Ni2RuMo3Si3 (P3m1): control of the mean nearest-neighbour distance by variation of the biaxial strain in the (0001) plane

For Ni2RuMo3Si3 (P3m1), the biaxial strain in the (0001) plane is sought at which a mean nearest-neighbour distance of 2.403 Å is obtained, with a tolerance of 0.001 Å. All runs were carried out with PBE in VASP. Runs can be carried out at -0.5, 0, +0.5 and +1 % and at no other settings.

A first run at -0.5 % gives 2.398 Å.

Because stretching a crystal usually moves its atoms apart, and the current value is too low, the search was moved to +0.5 %. There, 2.408 Å was obtained.

The straight line through the two latest values crosses the target at roughly 0.00 %. Accordingly, 0 % is chosen as the nearest available setting, and 2.403 Å is obtained.

The result therefore agrees with the target of 2.403 Å within the tolerance, so no further runs were made. In total, three runs were required.